Among 12 crystals of space group R3c that contain oxygen, which one reaches a refractive index of 2.217 within 0.010? PBE calculations in VASP 6.6.1 test one candidate at a time.

The table gives the minimum direct gap of the candidates, known from earlier calculations.

```
candidate  minimum direct gap (eV)
YScO3                          4.6
HfZnO3                         3.4
MgHfO3                         5.2
ScAlO3                         4.8
AlBiO3                         3.0
ZrZnO3                         3.6
GaInO3                         1.5
MgTiO3                         3.6
MgZrO3                         4.7
LiNbO3                         3.6
NaNbO3                         2.8
ScInO3                         2.7
```

The search is guided by a trend seen in earlier results for crystals of space group R3c that contain oxygen: where the minimum direct gap is larger, the refractive index is mostly lower.

First comes ScInO3. Its refractive index is 2.192.

The value is too low. With a smaller minimum direct gap of 1.5 eV, GaInO3 is next and gives 2.221.

The result lies within the tolerance, so this crystal is the one sought. The search took two runs.